## The biaxial strain in the (001) plane at which Ba2TiSnO6 (P4/mmm) reaches a target volume per atom

This section describes how I searched for the biaxial strain in the (001) plane at which the volume per atom of Ba2TiSnO6 (P4/mmm) equals 13.813 Å³ within 0.020 Å³, with calculations at the PBE level in VASP. Only -1, -0.5, 0, +0.5 and +1 % can be used as settings.

A first run at 0 % results in 13.909 Å³. The value so far is too high. Since stretching a crystal usually gives it more volume, I moved to −1 %, which gave 13.728 Å³. A straight line through the last two runs reaches the target at about −0.53 %. The nearest available setting is −0.5 %, which gives 13.818 Å³. That is close enough to the target of 13.813 Å³, and no further runs were needed.